Among 13 crystals of space group P312, one is wanted with a bulk modulus of 46.0 GPa, give or take 9.0 GPa. The bulk modulus comes from PET-MAD-S 1.6 calculations in UPET, run for one candidate at a time. For each candidate, the formation energy is known from earlier calculations:

```
candidate  formation energy (eV/atom)
BaNaGaF6                       -3.419
NaCaLaCl6                      -2.572
NaCaLaBr6                      -2.272
BaLiGaF6                       -3.461
BaGaCuF6                       -2.950
Ta6C2N                         -0.819
Ti6VW3Si6                      -0.681
Ta6CN2                         -0.952
Nb6CN2                         -0.915
V6CN2                          -0.955
LiZnAlF6                       -3.314
Ta4CN                          -0.875
NaCaLaI6                       -1.865
```

As a guide, earlier results show that crystals of space group P312 with a higher formation energy mostly have a higher bulk modulus.

Starting with V6CN2, the calculation gives 251.9 GPa. Too high. Moving to a lower formation energy, the next choice is BaNaGaF6 (-3.419 eV/atom), which yields 51.6 GPa. So this is the crystal in question, and the search stops after two runs.